Among 16 titanium vacancies, one with a defect formation energy of 7.418 eV is sought, within 0.500 eV. The candidates are calculated one by one with PBEsol in the unnamed code. The following values of the outward shift of the neighbours were calculated earlier. There is one per candidate.

```
candidate   crystal structure                                                               defect  mean outward shift of neighbours (Å)
Ti3W3C5                    Cm                           Ti vacancy (site 1 of 2), cell of 32 atoms                                   0.0
TiTaSi4                  Amm2                                         Ti vacancy, cell of 29 atoms                                  −0.1
TiCdCu2S4               I-42m                                         Ti vacancy, cell of 31 atoms                                  −0.1
TiC                      R-3m  Ti vacancy, +3% biaxial strain in the (111) plane, cell of 31 atoms                                   0.1
SrTiO3               P6_3/mmc                           Ti vacancy (site 1 of 2), cell of 29 atoms                                   0.1
TiPdSi2                Pmc2_1                                         Ti vacancy, cell of 31 atoms                                  −0.1
Ti6CN5                   C2/m                           Ti vacancy (next to 6 N), cell of 23 atoms                                   0.1
TiSi                     Pnma                                         Ti vacancy, cell of 31 atoms                                  −0.1
TiO2                 P4_2/mnm  Ti vacancy, −1% biaxial strain in the (001) plane, cell of 47 atoms                                   0.2
Ti2VCN2                  P3m1                           Ti vacancy (next to 6 N), cell of 23 atoms                                   0.1
Ba3Ti2TaO9               Cmmm                                         Ti vacancy, cell of 29 atoms                                   0.2
TiVC2                  P4/mmm                                         Ti vacancy, cell of 31 atoms                                   0.0
BaSr2Ti3O9              P-3m1                           Ti vacancy (site 1 of 2), cell of 29 atoms                                   0.1
Ti8Si7Ge                 Pmmm                           Ti vacancy (site 2 of 4), cell of 31 atoms                                  −0.1
HfTi2WO8                 Pmm2                           Ti vacancy (site 2 of 2), cell of 23 atoms                                   0.2
HfTiGa4                 I-4m2                                         Ti vacancy, cell of 23 atoms                                  −0.1
```

The choice of candidate relies on earlier results for titanium vacancies. In those results, the defect formation energy is mostly higher where the outward shift of the neighbours is larger. First, the Ti vacancy in TiTaSi4 is calculated. It gives 2.049 eV. The value falls short of the target. The search moves to a larger outward shift of the neighbours. The Ti vacancy in TiC has 0.1 Å and gives 7.196 eV. This crystal is the one that was searched for.